Using r2SCAN+rVV10 in VASP, I went through 11 crystals that contain titanium one at a time to find one with a density of states near the Fermi level of 0.185 states/eV per atom, allowing 0.030 states/eV per atom. The crystal structures had been relaxed with PBE before these calculations. For every candidate the mean atomic mass was already available, as listed below.

```
candidate         structure  mean atomic mass (u)
TiMoCN                  R3m                 42.46
Sr2TiNbO6            P4/mmm                 41.20
LaTiO3     cubic perovskite                 46.95
Ti2PN                  R-3m                 35.18
Ti3VSi4                  Pm                 38.36
TiMo2                  Fmmm                 79.92
TiTaSi2               P-6m2                 71.25
TiGe2                I4/mmm                 64.38
TiNbN2                P-6m2                 42.20
Ti3W4                  Fmmm                125.57
Sc3TiN4               Pm-3m                 29.85
```

In earlier results for crystals that contain titanium, the density of states near the Fermi level was mostly higher when the mean atomic mass was higher, which I used to pick the next candidate. The search began with TiMoCN, for which I got 0.369 states/eV per atom. That was too high, so I took a crystal with a lower mean atomic mass next: Ti2PN, with a mean atomic mass of 35.18 u. It gave 0.375 states/eV per atom. The step to Ti2PN led away from the target, against expectation, so the mean atomic mass did not tell the whole story. The search continued. Since the value was too high, I went for Sc3TiN4, with a lower mean atomic mass of 29.85 u. It came out at 0.164 states/eV per atom. With this crystal inside the tolerance, the search was complete after three runs.